Solution: choosing the pressure that gives TaVO5 (Cmmm) its wanted density

For TaVO5 (Cmmm), find the pressure at which the density comes to 4.444 g/cm³ within 0.009 g/cm³. Each run is a calculation with r2SCAN in VASP. At settings other than 0, 1.5, 3, 4.5 and 6 GPa, no runs are possible.

Run one is made at 0 GPa and gives 4.305 g/cm³. So far the result is too low, and pressure raises the density. This points to 1.5 GPa as the next setting. It gives 4.351 g/cm³. A straight line through the last two runs reaches the target at about 4.5 GPa. The nearest available setting is 4.5 GPa, which gives 4.440 g/cm³. Since this lies within the tolerance of the target value, no further runs are needed.